Here the aim is to adjust the strain along [001] under uniaxial stress until the volume per atom of MnH4Cl2O2 (C2/m) comes within 0.02 Å³ of 12.68 Å³. Each run is a calculation with r2SCAN in VASP. The calculations can be carried out only at the following settings: -3, -1.5, 0, +1.5 and +3 %.

Our starting point is 0 %, which gives 12.85 Å³. The value so far is too high. We know that stretching a crystal usually gives it more volume, so the next setting to try is −1.5 %. It gives 12.76 Å³. Assuming a straight line through the two most recent points, we expect the target at about −2.8 %. The run at −3 %, the nearest available setting, gives 12.68 Å³. The result meets the target of 12.68 Å³ within the tolerance, and no further runs are needed.